The question is which of 10 indium-doped crystals that contain carbon has a substitution energy of 1.5 eV, within 0.2 eV. I calculated the substitution energy one candidate at a time with PBEsol in GPAW 26.7.0.

Earlier calculations give the change in volume per atom of each candidate, listed in the table below.

| candidate | crystal structure | defect | change in volume (%) |
|---|---|---|---|
| SnGeSiC | R3m | In-doped, cell of 28 atoms | 1.8 |
| Si3Ge2SnC2 | P3m1 | In-doped, cell of 32 atoms | -0.3 |
| CdSiTeC | R3m | In-doped, cell of 28 atoms | 0.2 |
| Si5SnC6 | Cm | In-doped, cell of 36 atoms | 2.4 |
| Si3GeC2 | Pmm2 | In-doped, cell of 24 atoms | 3.1 |
| SiC3 | P3m1 | In-doped, cell of 36 atoms | 2.7 |
| Ti3GeC2 | P6_3/mmc | In-doped, cell of 48 atoms | 1.1 |
| MoSiC2 | P-4m2 | In-doped, cell of 32 atoms | 1.2 |
| Ge7C | P3m1 | In-doped, cell of 32 atoms | 1.3 |
| Si5C3 | P-43m | In-doped, cell of 32 atoms | 1.4 |

For indium-doped crystals that contain carbon, earlier results show that those with a larger change in volume per atom mostly have a higher substitution energy, so I used that to guide the choice.

I started with In-doped Ge7C, which gives 1.0 eV.

To bring the value up, In-doped SnGeSiC is chosen for its larger change in volume per atom (1.8 %). Result: 1.5 eV.

So this crystal is the answer, after two runs.